Our aim was to locate the share of S replaced by Se at which BaS (rock salt) has a volume per atom of 33.67 Å³, allowing a deviation of 0.20 Å³, and we did this through a series of PET-OMat-S calculations in UPET. The set of settings we were able to run comprises 0, 25, 50, 75 and 100 % and nothing else.

The first run, at 75 %, gave 36.48 Å³.
The result lay too high. To learn which way to move, we ran a second calculation at 50 %, giving 35.55 Å³.
The last step went in the right direction but not far enough, so we continued further to 25 %, which gave 34.60 Å³.
A straight line through the last two runs reaches the target at about 1 %. The nearest available setting is 0 %, and the run there gave 33.66 Å³.
Since this is within the tolerance, the search was complete.